## Which of the barium-doped crystals has the wanted change in volume per atom

Which of 10 barium-doped crystals has a change in volume per atom of 1.258 %, within 0.200 %? We calculate the change in volume per atom one candidate at a time with PBEsol in VASP 6.6.1.

Earlier calculations supply the distance to the site's neighbours for all candidates. We list them in the table below.

```
candidate   crystal structure                                                               defect  mean distance to neighbours (Å)
Rb2Pt3S4                 Fmmm                                           Ba-doped, cell of 36 atoms                             3.74
Cs2KAgF6                Fm-3m                                           Ba-doped, cell of 40 atoms                             2.43
LaRh2B2C               I4/mmm                                           Ba-doped, cell of 30 atoms                             2.83
RbYS2                    R-3m                                           Ba-doped, cell of 28 atoms                             3.17
LaCeFe2Si2               P4mm                                           Ba-doped, cell of 24 atoms                             3.29
K2MoO4                   C2/m                                           Ba-doped, cell of 28 atoms                             2.71
LiLaSb2                P4/nmm                                           Ba-doped, cell of 32 atoms                             3.48
Mg2C3                    Pnnm                                           Ba-doped, cell of 30 atoms                             2.69
LaIr2             cubic Laves                                           Ba-doped, cell of 24 atoms                             3.25
Rb2Ca2SbAs               P4mm  Ba-doped, +1.5% biaxial strain in the (001) plane, cell of 24 atoms                             4.02
```

Among barium-doped crystals, a larger distance to the site's neighbours mostly goes with a smaller change in volume per atom, according to earlier results. This guides our choice of candidates.

The first candidate is Ba-doped Mg2C3, and its change in volume per atom comes out as 5.921 %.

We need a larger distance to the site's neighbours and take Ba-doped Rb2Pt3S4, with 3.74 Å. It returns -1.337 %.

A straight line through the last two results places the target at a distance to the site's neighbours of about 3.36 Å. Among the remaining candidates, Ba-doped LaCeFe2Si2 comes nearest, with 3.29 Å, and gives 2.534 %.

Fitting a straight line to the last two results places the target at a distance to the site's neighbours of about 3.44 Å. Ba-doped LiLaSb2, at 3.48 Å, is the closest of those left, and its result is 1.388 %.

With this the target 1.258 % is reached, and this crystal is our answer. The search uses four runs.